Among 10 crystals that contain nitrogen, is there one whose band gap comes to 1.6 eV, within 0.1 eV? The band gap of each candidate is worked out in turn, using PBEsol in the unnamed plane-wave code. What we do know beforehand is the mean atomic mass of every candidate, as follows.

\begin{tabular}{lrr}
\hline
candidate & structure & mean atomic mass (u) \\
\hline
Si2N2O & Cmc2\_1 & 20.0 \\
CsNbN2 & Fd-3m & 63.5 \\
Cr3GeN & P-42\_1m & 48.5 \\
ScAl3N4 & Cmc2\_1 & 22.7 \\
NaH2N & Fddd & 9.8 \\
Hf3Al3W2Mo2N10 & P1 & 65.8 \\
GaN & Pm-3n & 41.9 \\
ScAl2N3 & Cmc2\_1 & 23.5 \\
Ga3AlN4 & Cmm2 & 36.5 \\
SrHfN2 & R-3m & 73.5 \\
\hline
\end{tabular}

Earlier results for crystals that contain nitrogen show that those with a higher mean atomic mass mostly have a smaller band gap, which helps to guide the choice.

For Hf3Al3W2Mo2N10, the first crystal calculated, the band gap is 0.0 eV.

The result falls short, pointing to a crystal with a lower mean atomic mass. We take GaN, at 41.9 u, and obtain 1.6 eV.

That settles it: this is the crystal that meets the target of 1.6 eV.